The goal is to find the pressure that gives Si6GeC7 (R3m) a mean nearest-neighbour distance of 1.784 Å, within 0.001 Å. Calculations with rev-vdW-DF2 in VASP 6.6.1 are used for this. Results can be computed for 0, 1.5, 3, 4.5 and 6 GPa, but not for any other setting.

At 4.5 GPa, the first run gives 1.775 Å. So far the result is too low. Since pressure usually brings the atoms closer together, the next setting should be 3 GPa. The run with 3 GPa gives 1.779 Å.

Following a straight line through the last two points, the target lies near 1.1 GPa. The next run is therefore at 1.5 GPa. It gives 1.784 Å. This is within the tolerance. The search is complete.